PBEsol calculations in VASP, one candidate at a time, seek a static permittivity of 5.81 (within 0.20) among 11 crystals of space group R-3m.

Earlier calculations provide the band gap of every candidate, listed below.

<table>
<tr><th>candidate</th><th>band gap (eV)</th></tr>
<tr><td>ScZn2Al3O8</td><td>3.546</td></tr>
<tr><td>Al3NO3</td><td>4.115</td></tr>
<tr><td>Mg3ZnO4</td><td>3.260</td></tr>
<tr><td>Zr3Ge3N8</td><td>1.137</td></tr>
<tr><td>BaHgO2</td><td>2.319</td></tr>
<tr><td>Sr2AsBr</td><td>1.284</td></tr>
<tr><td>CaHgO2</td><td>2.232</td></tr>
<tr><td>Sr2PBr</td><td>1.395</td></tr>
<tr><td>Cs2BrCl</td><td>4.500</td></tr>
<tr><td>SrHgO2</td><td>2.275</td></tr>
<tr><td>LuAgO2</td><td>2.158</td></tr>
</table>

Earlier results for crystals of space group R-3m show that a larger band gap mostly goes with a lower static permittivity. This guides the choice among the candidates.

1. First candidate: SrHgO2, giving 7.31.
2. This is too high, so a crystal with a larger band gap comes next: BaHgO2, with 2.319 eV. It gives 8.40.
3. Contrary to the rule of thumb, the value for BaHgO2 departs from the target. Other factors than band gap matter, and the search goes on. Since the value is too high, the search moves to a larger band gap: Mg3ZnO4 (3.260 eV), giving 12.84.
4. The result for Mg3ZnO4 goes the wrong way, showing that band gap is not all that counts. The search continues. Since the value is too high, the search moves to a larger band gap: Cs2BrCl (4.500 eV), giving 5.90.

With the result inside the tolerance of the target, this crystal is the one sought. The search took four runs.